For W2MoO9 (Cmmm), we look for the biaxial strain in the (010) plane that brings the density to 5.465 g/cm³, within 0.010 g/cm³. The runs are done with PBE in CP2K 2026.2. Runs can only be done at -1, 0, +1 and +2 %. Nothing in between is available.

The search begins at 0 %, with a result of 5.556 g/cm³.

The value so far is too high. Since stretching a crystal usually lowers its density, the next run moves to +2 %, which gives 5.373 g/cm³.

From a linear estimate through the last two points, the target lies near +1.0 %. The closest available setting, +1 %, yields 5.463 g/cm³.

That is close enough to the target of 5.465 g/cm³, so the search stops here after three runs.